# The strain along [001] under uniaxial stress at which CsSrH3 (cubic perovskite) attains a given volume per atom

Calculations with PBEsol in VASP 6.6.1 serve to find the strain along [001] under uniaxial stress at which the volume per atom of CsSrH3 (cubic perovskite) equals 22.149 Å³ within 0.020 Å³. No settings other than -1, 0, +1 and +2 % were accessible to the calculations.

The search starts at -1 %, which gives 21.987 Å³. The result is too low, and because stretching a crystal usually gives it more volume, the search moves to +1 %, where the value is 22.312 Å³.

A straight line through the last two runs reaches the target at about 0.0 %. The nearest available setting, 0 %, gives 22.148 Å³. At 0 %, the result of 22.148 Å³ lies within the tolerance, and the search ends after three runs.